**Finding the biaxial strain in the (001) plane that gives CdTe (rock salt) a target mean nearest-neighbour distance**

We want to find the biaxial strain in the (001) plane that brings the mean nearest-neighbour distance of CdTe (rock salt) to 2.95 Å, give or take 0.01 Å, using rSCAN in VASP 6.6.1. Runs can be done at -4.5, -3, -1.5 and 0 %, but not at any setting in between or beyond.

At 0 %, the first result is 3.05 Å. The current result is too high. Given that stretching a crystal usually moves its atoms apart, the setting -1.5 % is the sensible next step, and it yields 3.00 Å. Drawing a straight line through the last two points puts the target near -3.0 %, so we run at -3 %, the closest setting available, and get 2.95 Å. That falls close enough to 2.95 Å, and the search is done.